The task is to find, among 12 crystals of space group P4/mmm, one whose volume per atom equals 30.95 Å³ within 0.80 Å³. Calculations with PBE in VASP 6.6.1 are done one candidate at a time. We already know the mean atomic mass of all candidates. It is listed below.

| candidate | mean atomic mass (u) |
|---|---|
| V2SiN2 | 32 |
| Pd3Bi2Br | 136 |
| KSnS3 | 51 |
| Ta5Br3 | 143 |
| SnTe5 | 126 |
| Si5Se | 37 |
| ZrH4 | 19 |
| LiAgC | 42 |
| Pb4TeSe3 | 149 |
| CsBa | 135 |
| GaAs3 | 74 |
| Bi2Te2O3 | 103 |

Earlier results suggest a rule that holds for crystals of space group P4/mmm. Where the mean atomic mass is higher, the volume per atom is mostly larger as well. We follow this rule in choosing candidates. The search starts with GaAs3, which gives 19.76 Å³. This is too low. The next candidate should have a higher mean atomic mass. We take Bi2Te2O3, with a mean atomic mass of 103 u. It gives 28.65 Å³. A linear estimate from the last two results points to a mean atomic mass near 111 u. The closest candidate left is SnTe5, with 126 u. Its value is 28.78 Å³. The result lies below the target. We therefore turn to a crystal with a higher mean atomic mass: Pd3Bi2Br, at 136 u. Its value is 24.52 Å³. Against expectation, Pd3Bi2Br moved away from the target. The mean atomic mass is a useful guide, but not a complete one. We proceed. We are below the target and move to a higher mean atomic mass: Pb4TeSe3, at 149 u, yields 31.51 Å³. The search is complete after five runs. This is the crystal sought.